We seek the pressure at which PbSe (rock salt) has a linear thermal expansion coefficient at 300 K of 16.01 ×10⁻⁶/K, within 0.80 ×10⁻⁶/K. The calculations use PBEsol in Quantum ESPRESSO. The available settings are 0, 2, 4 and 6 GPa. No others can be used.

The search begins at 4 GPa. This gives 11.41 ×10⁻⁶/K. The value is too low. With one run, the direction is unclear. We add a run at 6 GPa, with result 9.81 ×10⁻⁶/K. The linear estimate from the last two runs is about -1.8 GPa. We run the nearest setting, 0 GPa. The result is 18.21 ×10⁻⁶/K. A straight line through the last two runs reaches the target at about 1.6 GPa. The nearest available setting is 2 GPa. It gives 14.15 ×10⁻⁶/K. Setting 0 GPa and setting 2 GPa sit next to each other. Their results enclose 16.01 ×10⁻⁶/K. Neither is within the tolerance. We report 2 GPa, which gives 14.15 ×10⁻⁶/K. The target would be reached at about 1.1 GPa by linear interpolation.